Calculations with PBEsol, run in GPAW 26.7.0, are used to find the strain along [001] under uniaxial stress at which HfNiSi (half-Heusler) has a volume per atom of 15.83 Å³ to within 0.01 Å³. No settings other than 0, +0.75, +1.5 and +2.25 % are available for calculation.

The search starts at 0 %, which gives 15.71 Å³. Current value: too low. As stretching a crystal usually gives it more volume, the search turns to +1.5 %, which returns 15.83 Å³. With 15.83 Å³ at +1.5 %, the target of 15.83 Å³ is reached after two runs.